## TaNbPdSe6 (Cm): biaxial strain in the (001) plane for a specified in-plane stress

At which biaxial strain in the (001) plane does TaNbPdSe6 (Cm) have an in-plane stress of 0.68 GPa, within 0.20 GPa? This is determined with r2SCAN+rVV10 calculations in the unnamed plane-wave code. The answer must come from runs at -1.5, -0.75, +0.75 and +1.5 %, since these are the only settings that can be computed.

A first calculation at -0.75 % yields -0.83 GPa. More stretching needs more tensile stress. As the value is too low, +1.5 % is the next setting to try. It gives 1.43 GPa. The last two runs, joined by a straight line, meet the target at roughly +0.75 %. The next run is at +0.75 %: 0.76 GPa. The result lies within the tolerance, and no further runs are needed.